**Selecting a crystal by its effective electron mass from among crystals of 5 elements**

Among 13 crystals of 5 elements, one is sought with an effective electron mass of 1.278 mₑ, within 0.050 mₑ. Since each effective electron mass must be calculated with SCAN in VASP, the candidates are taken one by one. The crystal structures had been relaxed with r2SCAN before these calculations. The band gap of each candidate is known from earlier calculations and is listed in the following table.

| candidate | structure | band gap (eV) |
|---|---|---|
| AlGaInBP4 | Pm | 0.94 |
| LaYScAlO6 | R3 | 5.09 |
| Al2Ga4SbAs3P2 | Cm | 0.69 |
| TiSi2Ge4SnO16 | Pmm2 | 2.19 |
| Ba4ZrTiSn2O12 | I4/mmm | 2.70 |
| KBe2BCl2O3 | R32 | 6.29 |
| Al2GaIn5Sb2P6 | Fmm2 | 0.56 |
| SnP2H5CI3 | Amm2 | 1.24 |
| AlGaCu2Se2S2 | C2 | 1.27 |
| ZrSi4Sn3S2O14 | Pm | 1.79 |
| Al2GaIn2B3P8 | Pm | 0.72 |
| Al2Ga5InSb2P6 | Fmm2 | 0.87 |
| SnAs2H5CI3 | Amm2 | 0.89 |

The choice is guided by earlier results for crystals of 5 elements, which show that those with a larger band gap mostly have a larger effective electron mass.

Starting with Al2Ga5InSb2P6, the effective electron mass is found to be 0.132 mₑ. The result falls short of the target. The next candidate therefore has a larger band gap: LaYScAlO6 (5.09 eV), which gives 1.893 mₑ. The result exceeds the target. The next candidate therefore has a smaller band gap: TiSi2Ge4SnO16 (2.19 eV), which gives 1.308 mₑ. This agrees with the target of 1.278 mₑ within the tolerance, which identifies the crystal sought after three runs.